Target for this search: an entropy at 298 K of 15 J/(K·mol of atoms), within 1 J/(K·mol of atoms), among 15 crystals of two elements. The candidates are calculated one by one with PET-OMAD-S in UPET.

For each candidate, the mean nearest-neighbour distance is available from earlier work and is summarised here.

| candidate | structure | mean nearest-neighbour distance (Å) |
|---|---|---|
| MgSc | CsCl type | 3.08 |
| Bi4Te3 | R-3m | 3.10 |
| YB2 | P6/mmm | 2.16 |
| Sc7Ti | P-6m2 | 3.08 |
| Li3Ag | Cu3Au type | 2.85 |
| Ni4W | I4/m | 2.51 |
| Li5Mg3 | Cmmm | 2.93 |
| ZrH2 | I4/mmm | 2.06 |
| LiHg | CsCl type | 2.82 |
| VSi2 | I4/mmm | 2.53 |
| MgPd3 | Cu3Au type | 2.76 |
| Ta3Sb | Pm-3n | 2.70 |
| PtBi | NiAs type | 2.81 |
| SrPd | Cmcm | 2.94 |
| SiO2 | I-42d | 1.62 |

The choice is guided by a trend seen in earlier results for crystals of two elements: where the mean nearest-neighbour distance is larger, the entropy at 298 K is mostly higher as well.

For Sc7Ti, the first candidate, the calculation gave 33 J/(K·mol of atoms).

Too high. Following the rule of thumb, Ni4W was chosen next for its smaller mean nearest-neighbour distance of 2.51 Å, and it gave 29 J/(K·mol of atoms).

The result exceeds the target. The next candidate is therefore ZrH2, whose mean nearest-neighbour distance is smaller at 2.06 Å. Its result was 12 J/(K·mol of atoms).

Drawing a straight line through the previous two results pointed to a mean nearest-neighbour distance of about 2.14 Å. Among those left, YB2 (2.16 Å) was closest. Its result was 15 J/(K·mol of atoms).

This identifies the crystal in question, and no further candidates were examined.